Finding a crystal with a given elastic constant C11 among crystals that contain selenium

Here it is shown how one of 11 crystals that contain selenium can be found with an elastic constant C11 within 5.00 GPa of 89.00 GPa. Each calculation is made with PBE+D3(BJ) in VASP 6.6.1 and covers a single candidate. Before the search is started, the known values of formation energy for the candidates are listed, taken from earlier calculations.

```
candidate	formation energy (eV/atom)
Al2TeSe (R3m)	-0.4376
GaTlSeS (P3m1)	-0.3482
Al4TeSe2S (P3m1)	-0.5861
AlGaSeS (P3m1)	-0.7020
NbWSe2S2 (P3m1)	-0.8643
Zr2HfSeS5 (P3m1)	-1.6176
GaInSe3 (R3m)	-0.5175
WSe2 (P6_3/mmc)	-0.5541
GaInSe2 (P-3m1)	-0.4908
BiPTe2Se (R3m)	-0.0582
Sn3SeS5 (P3m1)	-0.4960
```

Earlier results for crystals that contain selenium show that those with a higher formation energy mostly have a lower elastic constant C11. This is used to guide the choice of the next candidate.

First, GaTlSeS is calculated, and a value of 69.45 GPa is found. A lower formation energy should bring the value up, so GaInSe3 is chosen, with -0.5175 eV/atom. Its result is 87.46 GPa. This result lies within the tolerance, and the search among the crystals is stopped here after two runs.